Target: a mean nearest-neighbour distance of 2.3184 Å for YScN2 (P4/mmm), within 0.0020 Å. Setting to vary: thickness of a film with (110) faces. Each value is calculated with SevenNet-l3i5 in SevenNet. Runs are possible only at 7.1, 11.8, 16.5 and 21.3 Å.

First run: 11.8 Å. Result: 2.2912 Å. The result lies below the target. To see which way to move, we run at 7.1 Å. The value there is 2.2867 Å.

The last step went the wrong way. So the next run is on the other side, at 16.5 Å. It gives 2.3080 Å. The direction is right, so we keep going. At 21.3 Å, the result is 2.3172 Å. This meets the target. At 21.3 Å, the value is 2.3172 Å. The search took four runs.